This search runs through 9 crystals of two elements one at a time, calculating the band gap with RPBE in the unnamed plane-wave code, until one gives 3.2 eV within 0.1 eV. For each candidate, the mean atomic mass is known in advance. The table lists it.

```
candidate     structure  mean atomic mass (u)
InP           rock salt                  72.9
Ga2O3              R-3c                  37.5
AlNi          CsCl type                  42.8
GaAs        zinc blende                  72.3
Be2C       antifluorite                  10.0
LiH           rock salt                   4.0
ZnS              P6_3mc                  48.7
CuZn          CsCl type                  64.5
GaP         zinc blende                  50.3
```

The search is guided by earlier results for crystals of two elements, in which a higher mean atomic mass mostly came with a smaller band gap.

The calculation for AlNi comes first and yields 0.0 eV.

The result falls short of the target. Next comes LiH, whose mean atomic mass is lower at 4.0 u. Result: 3.4 eV.

A straight line through the two latest results gives a mean atomic mass of about 6.3 u. Be2C comes nearest with 10.0 u, and its result is 1.2 eV.

Outcome: no crystal found. Taken together, the results and the search rule put the expected mean atomic mass between 4.0 u and 10.0 u. None of the candidates not yet computed falls in this interval. Closest value obtained: 3.4 eV, for LiH.